Which of 11 crystals that contain magnesium has a band gap of 2.62 eV, within 0.07 eV? The band gap is calculated with LDA+U in SIESTA 5.4.2, one candidate at a time. From earlier calculations we know the volume per atom of each candidate. These values are collected below.

```
candidate	structure	volume per atom (Å³)
MgVF5	C2/c	11.951
Mg2TiSnO6	R3	10.696
MgTiO3	R-3	10.162
MgO	rock salt	9.167
MgNbVO6	Cm	11.296
MgCo2O3	P3m1	11.559
MgVSbO6	Cm	11.450
MgSnO3	R-3	11.239
MgV2ZnF10	C2	11.999
MgTiO3	R3c	10.050
Mg2CrMoO8	Amm2	12.107
```

For crystals that contain magnesium, earlier results show that volume per atom and band gap mostly move in opposite directions: a larger volume per atom usually means a smaller band gap. The choice follows from this. Our first choice is MgVSbO6, and its band gap is 2.04 eV. This is too low, so the next candidate should have a smaller volume per atom: Mg2TiSnO6, with 10.696 Å³. It gives 3.21 eV. The linear estimate from the last two results is a volume per atom of about 11.076 Å³. Of the crystals left, MgSnO3, at 11.239 Å³, is nearest, and it gives 2.60 eV. Since this result lies within the tolerance, this crystal is the one sought.